Formation energy among crystals that contain silver

Among 11 crystals that contain silver, one is sought whose formation energy equals -2.886 eV/atom, to within 0.100 eV/atom. Candidates are calculated one after another with MACE-MPA-0+D3(BJ), using MACE. The mean atomic mass of each candidate is already known and is listed in the following table.

```
candidate              mean atomic mass (u)
LaTi2AgO6 (P4/mmm)                     43.9
Ag2Bi2SO3 (Imm2)                       89.2
CdAg2SiTe4 (I-42m)                    108.3
LiTa2AgO6 (Cmmm)                       57.3
Na2TlAgO2 (I4mm)                       65.0
InAgPt3O8 (R3m)                        72.0
La2Ti3Ag2O10 (I4/mmm)                  46.9
Al2Ag2SeS3 (C2)                        55.6
CaAgPO4 (Cmcm)                         34.7
CuAgCl2 (P4/mmm)                       60.6
Y2ScCu2AgO6 (C2)                       46.1
```

In crystals that contain silver, a higher mean atomic mass has usually been associated with a higher formation energy. This observation, limited to crystals that contain silver, guides the order in which candidates are examined.

The initial candidate, Al2Ag2SeS3, gives a value of -0.755 eV/atom.

Since the value exceeds the target, the search turns to a crystal with a lower mean atomic mass, namely LaTi2AgO6 (43.9 u). The result is -2.931 eV/atom.

The result matches the target of -2.886 eV/atom, so this crystal is the one sought, found after two runs.